The question is which biaxial strain in the (001) plane brings the elastic constant C13 of Li2CN2 (I4/mmm) to 50 GPa, within 1 GPa. Calculations with PBEsol in Quantum ESPRESSO answer it. The available settings are -3, -1.5, 0, +1.5 and +3 %. No others can be run.

Run one is at +1.5 %. It gives 41 GPa.

This undershoots the target. A second setting, +3 %, tests the direction. The result is 38 GPa.

A straight line through the last two results points to roughly −3.0 %. The next run uses −3 %, the nearest setting. It yields 50 GPa.

This is close enough to 50 GPa. The search is complete.

Below is the full list of runs, from first to last.

```
strain (%)  C13 (GPa)
1.5                41
3                  38
−3                 50
```